For ZrTiGe2O6 (R3m), the strain along [0001] under uniaxial stress was sought at which the uniaxial stress equals −2.415 GPa, within 0.200 GPa. The answer was obtained from PBE calculations in VASP. The answer has to be looked for among -2.4, -1.2, +1.2 and +2.4 %, since runs are possible at these settings only.

First, a run at +1.2 % was made, giving 1.201 GPa. Because the result so far was too high and more stretching needs more tensile stress, −2.4 % was chosen next. It gave −2.495 GPa. The tolerance is met by this value, so the search was concluded. An interpolation between the runs places exactly −2.415 GPa at about −2.32 %.